I looked among 12 crystals that contain calcium for a band gap of 1.2 eV, within 0.2 eV. The band gap was calculated for one candidate after another, with SCAN in VASP 6.6.1.

Values of the formation energy from earlier calculations are available for all candidates. They are listed here.

<table>
<tr><th>candidate</th><th>structure</th><th>formation energy (eV/atom)</th></tr>
<tr><td>CaZrPb2O6</td><td>P4mm</td><td>-2.2816</td></tr>
<tr><td>CaHfPb2O6</td><td>P4mm</td><td>-2.3185</td></tr>
<tr><td>Ca2MgPN</td><td>P4/mmm</td><td>-1.1124</td></tr>
<tr><td>Ca3SiO</td><td>Pm-3m</td><td>-1.6482</td></tr>
<tr><td>SrCa3</td><td>Cu3Au type</td><td>0.0148</td></tr>
<tr><td>SrCaHf2O6</td><td>Fm-3m</td><td>-3.6656</td></tr>
<tr><td>SrCaZr2O6</td><td>P4/mmm</td><td>-3.5623</td></tr>
<tr><td>SrCaZr2O6</td><td>Fm-3m</td><td>-3.5606</td></tr>
<tr><td>Ca2PI</td><td>P3m1</td><td>-1.6104</td></tr>
<tr><td>Sr2CaS3</td><td>P-3m1</td><td>-2.4606</td></tr>
<tr><td>CaTiPb2O6</td><td>P4mm</td><td>-2.2176</td></tr>
<tr><td>CaMgSnPBr3</td><td>Pmmm</td><td>-1.2387</td></tr>
</table>

I relied on a trend seen in earlier results for crystals that contain calcium: where the formation energy is higher, the band gap mostly falls.

A first run for SrCaZr2O6 (Fm-3m) gives 3.9 eV.

The result lies above the target, so the next candidate was Ca3SiO, with a higher formation energy of -1.6482 eV/atom. Its result is 0.2 eV.

A straight line through the last two results puts the target at a formation energy of about -2.1651 eV/atom. Of the remaining candidates, CaTiPb2O6 comes closest (-2.2176 eV/atom), and it gives 0.8 eV.

A straight line through the last two results puts the target at a formation energy of about -2.5972 eV/atom. Of the remaining candidates, Sr2CaS3 comes nearest, at -2.4606 eV/atom. It gives 2.8 eV.

The linear estimate from the last two results is a formation energy of about -2.2662 eV/atom. Among the remaining crystals, CaZrPb2O6 with -2.2816 eV/atom is nearest, and its result is 1.2 eV.

I therefore take this crystal as the answer to the search, after five runs in total.